Which of 14 crystals of space group I-4m2 has a longitudinal speed of sound of 3.88 km/s, within 0.07 km/s? Longitudinal speed of sound is calculated for one candidate at a time with HSE06 in the unnamed code.

Known values of mean atomic mass for all candidates:

```
candidate  mean atomic mass (u)
Ga2CuPSe2                    65
SrCuAuGe2                    99
SrTaNiAs2                    95
Mg2Cd3Se5                    78
BaMgGa3                      74
SrCuAgGe2                    81
SrTiNiAs2                    69
Mg2Cd3S5                     55
SrZnCuGe2                    72
Ga2CuPS2                     50
BaMgAl3                      49
BaMgSi3                      49
Mg2Cd3Te5                   102
SrCuPdGe2                    81
```

The choice of the next candidate follows a trend seen in earlier results for crystals of space group I-4m2: a higher mean atomic mass mostly comes with a lower longitudinal speed of sound.

1. For SrZnCuGe2, the first candidate, the calculation gives 4.67 km/s.
2. The result exceeds the target. The next choice, SrTaNiAs2, has a higher mean atomic mass of 95 u and gives 3.86 km/s.

The crystal sought has been found, after two runs.